### Finding a target elastic constant C12 in crystals that contain calcium

We search 12 crystals that contain calcium for one with an elastic constant C12 of 38 GPa, within 5 GPa. Each candidate is calculated separately with PET-OMat-S in UPET 0.3.1.

Earlier calculations give the mean nearest-neighbour distance of each candidate. They are listed below.

```
candidate             mean nearest-neighbour distance (Å)
CaHgSn2 (P4/mmm)                                     3.32
CaZrPt6B (P4mm)                                      2.52
Ca2TaFeO6 (P4/mmm)                                   2.09
CaPt2 (cubic Laves)                                  2.88
Ca3AsBr3 (Pm-3m)                                     2.98
CaCrB2O6 (R-3)                                       1.54
Ca2MnCuO6 (P4/mmm)                                   2.06
CaMg2As2 (P-3m1)                                     2.75
CaLaIn2 (I4/mmm)                                     3.29
CaZnSn2 (P4/mmm)                                     3.26
CaHfPt10 (P6/mmm)                                    2.73
CaCdCu4Sn2S8 (P-42m)                                 2.39
```

For crystals that contain calcium, those with a larger mean nearest-neighbour distance mostly have a lower elastic constant C12. We use this to choose the next candidate. First candidate: CaPt2, with 98 GPa. Above target. CaHgSn2 has a larger mean nearest-neighbour distance, 3.32 Å, and gives 40 GPa. This is the crystal we wanted. We stop here.